## Searching crystals of two elements for a chosen transverse speed of sound

In this example we search 8 crystals of two elements for one with a transverse speed of sound of 2.740 km/s, within 0.060 km/s. Each candidate's transverse speed of sound is calculated in turn with r2SCAN in the unnamed plane-wave code. From earlier calculations we already know the mean nearest-neighbour distance of each candidate:

```
candidate         mean nearest-neighbour distance (Å)
AgBr (rock salt)                                2.893
NbW3 (P4/mmm)                                   2.768
TaW3 (P4_2/mmc)                                 2.623
NbB2 (P6/mmm)                                   2.008
Al2Ru (Cmcm)                                    2.568
TiRu (CsCl type)                                2.656
LaS (rock salt)                                 2.944
MgTe (rock salt)                                2.975
```

Earlier results for crystals of two elements show that those with a larger mean nearest-neighbour distance mostly have a lower transverse speed of sound. We use this to guide our choice. Our first calculation is for AgBr, and it gives 1.253 km/s. The result is below the target, so the next candidate should have a smaller mean nearest-neighbour distance. We choose Al2Ru, with 2.568 Å, and get 4.024 km/s. Fitting a straight line to the last two results, we expect the target near a mean nearest-neighbour distance of 2.719 Å. We try NbW3, the nearest remaining candidate at 2.768 Å, and get 2.773 km/s. That falls within the tolerance, so the search among the crystals is complete.